We look for a crystal with an ionisation energy of 5.506 eV, allowing 0.100 eV, among 17 films with (11-20) faces. One candidate at a time is calculated with revTPSS in VASP. All structures were first relaxed with PBEsol. Only then were the listed properties calculated, with a different method.

Values of the band gap for all candidates, known from earlier calculations, are given here.

| candidate | crystal structure | film | band gap (eV) |
|---|---|---|---|
| Pb2TeSe(11-20) | R-3m | 4.4 Å | 1.4 |
| Mg2BrCl3(11-20) | P-6m2 | 10.8 Å | 3.4 |
| CaSb2O6(11-20) | P-31m | 7.9 Å | 1.9 |
| SnPbSeS(11-20) | R3m | 4.2 Å | 1.5 |
| AlGaInSb3(11-20) | P3m1 | 8.9 Å | 0.7 |
| GaInSb2(11-20) | – | 9 Å, Sb at the surface | 1.0 |
| YAlN2(11-20) | R-3m | 9.6 Å | 1.4 |
| ZnS(11-20) | wurtzite | 11.3 Å | 2.8 |
| In3AsP2(11-20) | P3m1 | 8.4 Å | 1.3 |
| Ga5As4P(11-20) | R3m | 6.0 Å | 0.2 |
| In2AsP(11-20) | P3m1 | 8.4 Å | 1.5 |
| Ga2In2Sb3As(11-20) | – | 9 Å, As at the surface | 1.1 |
| Zn2TeS(11-20) | R3m | 6.1 Å | 1.8 |
| Sn2TeSe(11-20) | R-3m | 8.7 Å | 0.6 |
| Na4HgP2(11-20) | R-3m | 12.4 Å | 0.8 |
| SrCdF4(11-20) | R-3m | 7.9 Å | 4.3 |
| Al2AsP(11-20) | R3m | 13.8 Å | 0.9 |

To choose among the candidates, we use what earlier results for films with (11-20) faces show: a larger band gap mostly comes with a higher ionisation energy.

We begin with YAlN2(11-20). Its ionisation energy comes out as 3.209 eV. The result falls short, and the next choice is Mg2BrCl3(11-20), whose band gap of 3.4 eV is larger. It yields 6.691 eV. A linear estimate through the last two results gives a band gap of about 2.7 eV. Next is ZnS(11-20), with 2.8 eV, the closest among the remaining candidates. The result is 6.156 eV. A linear estimate from the last two results places the target near a band gap of 2.1 eV. The closest remaining candidate is CaSb2O6(11-20), at 1.9 eV. It gives 7.184 eV. This is a step in the wrong direction. For CaSb2O6(11-20) the band gap did not predict the result well, which shows that other factors matter too. The search goes on. Since the result lies above the target, we turn to a crystal with a smaller band gap. This is SnPbSeS(11-20), at 1.5 eV, and it gives 4.709 eV. Because this is too low, we try Zn2TeS(11-20), which has a larger band gap (1.8 eV), and obtain 5.527 eV. This is close enough to 5.506 eV, so this crystal is the answer to the search.